This memo records a search for the biaxial strain in the (0001) plane at which Ge2BiSb3Te8 (R3m) has an in-plane stress of −0.5 GPa, within 0.1 GPa, using rev-vdW-DF2 in VASP. The accessible settings are limited to -1.5, -0.75, +0.75 and +1.5 %.

The search starts at +0.75 %, which gives 0.5 GPa. The current value is too high. Since more stretching needs more tensile stress, the next run uses −0.75 %. It gives −0.5 GPa. This is within tolerance of the target, and the search ends.